# Screening of crystals of space group P4/nmm that contain gallium by maximum zone-centre phonon frequency without LO shift

From a set of 8 crystals of space group P4/nmm that contain gallium, a crystal with a maximum zone-centre phonon frequency without LO shift of 290 cm⁻¹, allowing a deviation of 4 cm⁻¹, is to be found. Each candidate is calculated individually in UPET at the PET-OMat-S level.

For each candidate, the bulk modulus obtained in earlier calculations is shown below.

| candidate | bulk modulus (GPa) |
|---|---|
| SrGa2CdPd | 56 |
| ZnCr4Ga | 78 |
| YTiGa | 70 |
| Cr4GaIn | 117 |
| YMnGa | 63 |
| MgCr4Ga | 90 |
| BaZn2Ga2 | 43 |
| LaZn2GaAs | 67 |

For crystals of space group P4/nmm that contain gallium, it is known from earlier results that a higher bulk modulus is mostly accompanied by a higher maximum zone-centre phonon frequency without LO shift. This trend is used to select the next candidate.

A first calculation is made for BaZn2Ga2, yielding 161 cm⁻¹.

This result is below the target, so a crystal with a higher bulk modulus is taken next: MgCr4Ga, whose bulk modulus is 90 GPa. It gives 321 cm⁻¹.

Drawing a straight line through the last two points, the target should sit near a bulk modulus of 81 GPa. ZnCr4Ga is nearest among those left, with 78 GPa, and comes out at 291 cm⁻¹.

This crystal is therefore accepted as the one looked for, and the search is concluded.